The task is to find which of 13 crystals of space group I-4m2 that contain carbon has an elastic constant C12 of 33.13 GPa, within 6.00 GPa. The elastic constant C12 is calculated for one candidate at a time with PBEsol in the unnamed code. Earlier calculations give the formation energy of each candidate, listed below.

| candidate | formation energy (eV/atom) |
|---|---|
| Ta2Mo2CN | -0.5119 |
| TiMoC | -0.4515 |
| VWC | -0.2290 |
| TiTaNb2C4 | -0.7540 |
| Si4PbC5 | 0.1792 |
| Si4GeC5 | -0.1389 |
| WMoC | -0.0995 |
| TaNb2VC4 | -0.5803 |
| TiTa2NbC4 | -0.7749 |
| Ti2Mo2CN | -0.6786 |
| Si4SnC5 | 0.0033 |
| Ti4CN2 | -1.4387 |
| NbVC | -0.3624 |

Earlier results for crystals of space group I-4m2 that contain carbon show that those with a higher formation energy mostly have a lower elastic constant C12. The search uses this to choose the next candidate. For TiTa2NbC4, the first candidate, the result is 121.14 GPa. The result is too high, so the next candidate has a higher formation energy: WMoC, with -0.0995 eV/atom. It gives 112.30 GPa. To lower the result, the search moves to a higher formation energy, choosing Si4PbC5 (0.1792 eV/atom). Its result is 32.53 GPa. That is within the tolerance, which ends the search with this crystal.